The goal is the pressure that brings the maximum zone-centre phonon frequency without LO shift of CuBr (zinc blende) to 157.38 cm⁻¹, within 0.80 cm⁻¹. We calculate with PBEsol in VASP 6.6.1. Runs exist only at the following settings: 0, 0.5, 1, 1.5 and 2 GPa.

At 0 GPa, the first calculation yields 144.73 cm⁻¹. The search opens at the extreme setting, and the result falls short of the target. Settings on one side are all that is left, and the next run, at 0.5 GPa, yields 148.90 cm⁻¹. A straight line through the last two runs reaches the target at about 1.52 GPa. The nearest available setting is 1.5 GPa, which gives 157.11 cm⁻¹. The target, 157.38 cm⁻¹, is reached within the tolerance, and the search stops.